Which of 10 crystals that contain indium reaches a band gap of 0.28 eV within 0.07 eV? We answer this by calculating each candidate in turn with LDA in VASP. We start from the mean atomic mass, which the table gives for each candidate.

| candidate | structure | mean atomic mass (u) |
|---|---|---|
| TaInSn2O6 | P4/mmm | 63 |
| Sc2InN3 | I4/mmm | 41 |
| ScAlGaInO6 | Cm | 35 |
| YInAu4 | F-43m | 165 |
| InAu3Se2 | Pmmm | 144 |
| Ga3InSbP3 | R3m | 67 |
| ScHfInCo2 | Cmmm | 91 |
| La2GaInO6 | P4/mmm | 56 |
| In4BiSb3 | I4mm | 129 |
| Al3In5P4N4 | Cm | 52 |

Earlier work on crystals that contain indium shows the band gap mostly falling as the mean atomic mass rises, so candidates with a higher mean atomic mass are expected to have a smaller band gap.

1. We begin with YInAu4, which gives 0.00 eV.
2. The value falls short, so we move to In4BiSb3, with a lower mean atomic mass of 129 u. It returns 0.00 eV.
3. Too low. The next candidate, ScHfInCo2, has a lower mean atomic mass (91 u) and yields 0.00 eV.
4. The result falls short of the target. We therefore pick Ga3InSbP3, whose mean atomic mass is lower at 67 u, and obtain 0.31 eV.

With this result the search finds its crystal and stops after four runs.